**Search for a prescribed formation energy among crystals that contain phosphorus**

Among 14 crystals that contain phosphorus, we seek one with a formation energy of -0.384 eV/atom ± 0.030 eV/atom, computing candidates in turn with PBEsol using Quantum ESPRESSO.

Known values of mean atomic mass for all candidates are given below.

```
candidate	structure	mean atomic mass (u)
Ga3SbAsP	P3m1	72.8
P3N5	Imm2	20.4
GaInP2	Cm	61.6
AlTlAsP	P3m1	84.3
B5SbAs2P2	I-4m2	38.8
Nb4AsP3O16	P1	33.1
Al4GaIn5P10	Pm	53.1
GaIn4BAs3P3	Cm	71.5
GaIn2SbP2	Imm2	80.5
Al3P2N	Imm2	26.2
SiGe5P8	Pm	45.6
Al2Ga4As3P3	P1	54.2
Au4As5P	Cm	119.3
In7SbAs2P4	Cm	85.7
```

Earlier results for crystals that contain phosphorus show that a higher mean atomic mass mostly goes with a higher formation energy, which guides the choice.

For GaInP2, the first candidate, the formation energy is -0.292 eV/atom. Too high. A lower mean atomic mass is needed, so Al4GaIn5P10 (mean atomic mass 53.1 u) is calculated, giving -0.347 eV/atom. Linear estimation suggests a mean atomic mass of about 47.4 u. Among those left, SiGe5P8 (45.6 u) is closest, with a result of 0.203 eV/atom. The step to SiGe5P8 went the wrong way, showing that the mean atomic mass is not all that counts. We continue. To lower the result, the next candidate has a lower mean atomic mass: P3N5 at 20.4 u, yielding -0.413 eV/atom. The search stops here: this is the crystal sought.